Screening crystals that contain nitrogen for a particular band gap

The task is to find, among 8 crystals that contain nitrogen, one whose band gap equals 0.273 eV to within 0.040 eV. Candidates are calculated one after another with LDA, using CP2K. Before these calculations, the structures were relaxed with a different method, r2SCAN. The table below gives the known mean atomic mass of every candidate.

```
candidate           mean atomic mass (u)
AlGa2In2N5 (I-4m2)                 46.61
Al2Ga3N5 (Imm2)                    33.32
InSbAsN (P3m1)                     81.38
AlIn5N6 (P2/m)                     57.09
Al2GaInN4 (P-6m2)                  36.82
Al3In5N8 (C2/m)                    47.94
Sc5AlN6 (R32)                      27.98
AlIn5N6 (P31m)                     57.09
```

In crystals that contain nitrogen, as earlier calculations show, a higher mean atomic mass mostly coincides with a smaller band gap. The search takes this tendency as its guide.

Beginning with InSbAsN, the band gap is found to be 0.000 eV. Since the value is too low, the next candidate should have a lower mean atomic mass. AlIn5N6 (P2/m), with 57.09 u, gives 0.261 eV. This crystal is therefore the one sought, and the search ends here.